**Y2MgGeS6 (P-6m2): lattice parameter a against pressure**

Question: at which pressure does the lattice parameter a of Y2MgGeS6 (P-6m2) reach 4.17 Å, within 0.01 Å? We answer this with PET-MAD-S 1.6 calculations in UPET 0.3.1. Runs are only possible at 0, 2, 4 and 8 GPa.

We start at 0 GPa. The result is 4.20 Å. So far the result is too high. From physics, pressure usually shortens the lattice parameters. The next setting is chosen on the side this points to. 4 GPa gives 4.14 Å. A straight line through the last two runs reaches the target at about 2.0 GPa. The nearest available setting is 2 GPa, which gives 4.17 Å. This matches 4.17 Å within the tolerance. No further runs are needed.